## Matching a target maximum zone-centre phonon frequency without LO shift across crystals of space group P4/mmm

We search 13 crystals of space group P4/mmm for one with a maximum zone-centre phonon frequency without LO shift of 179.1 cm⁻¹, within 20.0 cm⁻¹, and calculate each candidate in turn with MACE-MPA-0 in MACE.

Previous calculations supply the mean nearest-neighbour distance for all candidates. We list them here.

| candidate | mean nearest-neighbour distance (Å) |
|---|---|
| Fe5Co2Pd3 | 2.56 |
| Ta3Al5W2 | 2.78 |
| Al4CoPt | 2.48 |
| Ti2NbPbO6 | 2.08 |
| NbCr3N4 | 2.04 |
| Co3Ni | 2.48 |
| TaNbSiC | 2.40 |
| Cd6PtRuC2 | 2.42 |
| BaCa2Ru3O9 | 2.13 |
| Nb2CuRu | 2.75 |
| Ba3Nb2SnO9 | 2.25 |
| RbScHf2O6 | 2.13 |
| TiAlRh2 | 2.64 |

We choose candidates using a trend from earlier results for crystals of space group P4/mmm: where the mean nearest-neighbour distance is larger, the maximum zone-centre phonon frequency without LO shift is mostly lower.

1. We begin with Al4CoPt and obtain a maximum zone-centre phonon frequency without LO shift of 374.3 cm⁻¹.
2. Too high, so we pick Nb2CuRu, with a larger mean nearest-neighbour distance of 2.75 Å, and get 176.2 cm⁻¹.

That makes this crystal the one we want, and we stop here.